This page records a search for the strain along [100] under uniaxial stress at which the transverse strain of Ga3AlN4 (Pmc2_1) comes to 0.3 %, with a tolerance of 0.1 %. All runs use PBE in VASP. Only the settings -3, -1.5, +1.5 and +3 % are available for runs.

At −3 %, the first value obtained is 0.7 %. As a crystal that is stretched in one direction usually shrinks across it, and the result so far is too high, +1.5 % is tried next. It yields −0.4 %. On a straight line through the two most recent points, the target would be met at about −1.4 %. The closest available setting, −1.5 %, gives 0.3 %. That is close enough to the target of 0.3 %, and the search stops after three runs.

Summary of runs, earliest first:

| strain (%) | transverse strain (%) |
|---|---|
| −3 | 0.7 |
| 1.5 | −0.4 |
| −1.5 | 0.3 |